Band gap of Ge2Sb2Te3S2 (Cm) as a function of pressure

Goal: find the pressure at which Ge2Sb2Te3S2 (Cm) has a band gap of 0.25 eV, within 0.02 eV. We use GLLB-SC calculations in GPAW. Before these calculations, all structures had been relaxed with r2SCAN. The data set covers 0, 2, 4 and 6 GPa and no other settings.

The search begins at 2 GPa, with a result of 0.32 eV. This is too high. One run does not show which way to go, so a second run is made at 4 GPa. It gives 0.30 eV. The direction is right, but the step was too small. A run at 6 GPa gives 0.24 eV. This is within the tolerance. The search ends here. Interpolating between the runs gives about 5.67 GPa for exactly 0.25 eV.